HSE06 calculations in the unnamed code, one candidate at a time, are used to find which of 13 crystals that contain indium reaches a bulk modulus of 98.96 GPa within 7.00 GPa.

From earlier calculations, the candidates have the following volumes per atom:

\begin{tabular}{lrr}
\hline
candidate & structure & volume per atom (Å³) \\
\hline
InPt7 & Fm-3m & 15.6 \\
Al5InP6 & C222 & 21.3 \\
V2In & I4/mmm & 15.7 \\
BaIn2AuGe & I4mm & 26.0 \\
Sc2InCu3O6 & C2/m & 13.1 \\
La3InO & Pm-3m & 26.2 \\
GaIn4N5 & R-3m & 11.8 \\
AlIn3Se4 & Pm-3m & 23.9 \\
Hf3InN4 & Pm-3m & 11.9 \\
InAuSn & half-Heusler & 24.5 \\
InNiSn & half-Heusler & 19.5 \\
In4AuPd & P4/mmm & 22.7 \\
InNiAuSn & P3m1 & 19.6 \\
\hline
\end{tabular}

Earlier results for crystals that contain indium show that a larger volume per atom mostly goes with a lower bulk modulus, which guides the choice. The first candidate, BaIn2AuGe, gives 53.14 GPa. The result falls short of the target. Next is In4AuPd, with a smaller volume per atom of 22.7 Å³, which yields 78.60 GPa. A straight line through the last two results puts the target at a volume per atom of about 20.1 Å³. Of the remaining candidates, InNiAuSn (19.6 Å³) comes nearest and gives 101.39 GPa. With this result, the crystal matching 98.96 GPa is found.